The search looked for a maximum gap near the Fermi level of 0.90 eV, within 0.02 eV, among 9 point defects in crystals that contain arsenic. Each candidate was calculated in turn in the unnamed code at the LDA level. The change in volume per atom of each candidate, known from earlier calculations, was as follows.

| candidate | crystal structure | defect | change in volume (%) |
|---|---|---|---|
| Al2Ga2As3P | R3m | Ge-doped, cell of 32 atoms | 0.613 |
| Al2AsP | P3m1 | Se-doped, cell of 48 atoms | 0.182 |
| Ga2AsP | R3m | S-doped, cell of 32 atoms | 0.426 |
| PdAs2 | C2/c | Au-doped, cell of 54 atoms | 0.373 |
| InAs | zinc blende | Se-doped, cell of 32 atoms | 0.734 |
| GaAs | wurtzite | Ge-doped, cell of 48 atoms | 0.836 |
| AlGaInAs3 | Cm | Mg-doped, cell of 36 atoms | 0.791 |
| PdAsP | Cc | 8.33% Ag | 0.654 |
| GaAlAs2 | P-4m2 | C-doped, cell of 32 atoms | -3.945 |

Among point defects in crystals that contain arsenic, a larger change in volume per atom had mostly gone with a smaller maximum gap near the Fermi level in earlier results. The choice was guided by this.

The calculation for Au-doped PdAs2, the starting candidate, gave 0.27 eV. Too low. The search moved to a smaller change in volume per atom and chose C-doped GaAlAs2, at -3.945 %, which gave 1.02 eV. To bring the value down, Se-doped Al2AsP was calculated next, its change in volume per atom being 0.182 % and thus larger. The result was 0.89 eV. This crystal matched the target of 0.90 eV, and the search was ended after three runs.